Using LDA in CP2K, the share of Al replaced by Ga was adjusted from run to run to bring the volume per atom of Al4TeSeS2 (Pm) to 24.74 Å³, within 0.02 Å³. The available settings are limited to 0, 25, 62.5, 75 and 100 %.

At 100 %, the starting point, the result is 24.63 Å³. An undershoot at the very first run, which used the outermost setting, leaves a single direction open. Moving one step in that direction, to 62.5 %, gives 24.86 Å³.

Drawing a straight line through the last two results puts the target near 82 %. At 75 %, the nearest setting available, the value is 24.75 Å³. That lies close enough to 24.74 Å³, and the search stops after three runs.